## Crystals of space group R32 with a desired density

PBEsol calculations in VASP 6.6.1, one candidate at a time, are used to find which of 13 crystals of space group R32 reaches a density of 11.12 g/cm³ within 0.30 g/cm³. For guidance, the mean atomic mass of each candidate is listed:

| candidate | mean atomic mass (u) |
|---|---|
| CdSnS3 | 65.46 |
| Na2TaNO6 | 33.69 |
| Nb3Al2W3 | 110.53 |
| SrTiAl2O6 | 28.54 |
| KBe2BH2O3 | 13.11 |
| Hf2TiN3 | 74.48 |
| ZnAu5 | 175.04 |
| BaLaFe2O6 | 48.39 |
| SrZrAl2O6 | 32.88 |
| SrHfAl2O6 | 41.61 |
| Hf2ZnHgO6 | 71.89 |
| HgGeO3 | 64.24 |
| CaZrRu2O6 | 42.94 |

For crystals of space group R32, earlier results link a higher mean atomic mass mostly to a higher density. This guides the selection. We start with SrTiAl2O6, whose density comes out as 4.72 g/cm³. The result falls short of the target. Next is Nb3Al2W3, with a higher mean atomic mass of 110.53 u, which yields 11.44 g/cm³. This is too high, so a crystal with a lower mean atomic mass follows: Hf2TiN3 (74.48 u), giving 11.23 g/cm³. With this result, the crystal matching 11.12 g/cm³ is found.